For CsPH2O4 (P2_1), we seek the biaxial strain in the (001) plane that yields a minimum direct gap of 5.478 eV to within 0.004 eV, by means of PBEsol calculations in the unnamed code. No settings other than -2.4, -1.6, -0.8 and 0 % were included in the calculations.

The search begins at 0 %, where the value is 5.392 eV. Because the first run, performed at the limiting setting, fell short of the target, the search is confined to one side, and -0.8 % is evaluated next, yielding 5.434 eV.

A straight line through the last two runs reaches the target at approximately -1.64 %. The nearest available setting, -1.6 %, gives 5.463 eV. Moving further in the same direction, to -2.4 %, is required, as the last step did not go far enough. The result is 5.476 eV. This value meets the target within the tolerance, and no further calculations are required.